Among 11 crystals of 5 elements, one with a band gap of 3.0 eV, to within 0.1 eV, is sought. Each candidate is calculated in turn with LDA in Quantum ESPRESSO. Before these calculations, all structures had been relaxed with PBE.

For each candidate, the mean atomic mass is known in advance:

| candidate | structure | mean atomic mass (u) |
|---|---|---|
| YSc4Al4InN10 | P-1 | 31.6 |
| Sc3CuTeSeS3 | P-6 | 55.7 |
| Co2PdPtSi2Ge2 | Pm | 77.6 |
| Hf4As2BrClO4 | P1 | 86.9 |
| Si4GeSn2CO16 | C2 | 28.8 |
| Mg2AlGaIn2O8 | Pm | 35.9 |
| CoNi6IrSi4Ge4 | Pm | 62.9 |
| CoNi6PdSi4Ge4 | Cm | 57.5 |
| Al4Ga2InAs6P | Cm | 60.2 |
| ZrHfNb3CN4 | Imm2 | 61.6 |
| Cd2Pb2Te2SeS | Pm | 125.7 |

Among crystals of 5 elements, a higher mean atomic mass has mostly gone with a smaller band gap in earlier results. The search uses this to pick the next candidate.

First, Sc3CuTeSeS3 is calculated: 0.9 eV.

Too low, so the search moves to a lower mean atomic mass. YSc4Al4InN10, with 31.6 u, gives 0.9 eV.

The result falls short of the target. Si4GeSn2CO16, whose mean atomic mass is lower at 28.8 u, follows and gives 3.0 eV.

This crystal satisfies the target, and no further candidates are needed.